Which biaxial strain in its plane brings the mean nearest-neighbour distance of TiSe2 (single layer) to 2.5602 Å, within 0.0006 Å? r2SCAN calculations in GPAW 26.7.0 are made at several settings to find out. The available settings are limited to -0.5, 0, +0.5 and +1 %.

The first run, at 0 %, gives 2.5558 Å. It is known that stretching a crystal usually moves its atoms apart. The value so far being too low, +0.5 % was chosen next and gave 2.5599 Å. This is within the tolerance. The search ends after two runs.